Thickness of a film with (0001) faces and the surface energy of WSi2 (P6_222): locating a target value

Exercise: at which thickness of a film with (0001) faces does the surface energy of WSi2 (P6_222) reach 2.19 J/m², within 0.01 J/m²? We answer this with calculations using r2SCAN in GPAW. Only the following settings can be computed: 4.4, 6.6, 8.8 and 11 Å.

The first setting is 8.8 Å. The value there is 2.03 J/m².

Too low. With one point we cannot tell which way to move. So we try 4.4 Å. The result is 2.19 J/m². The target of 2.19 J/m² is reached within the tolerance. The search ends after two runs.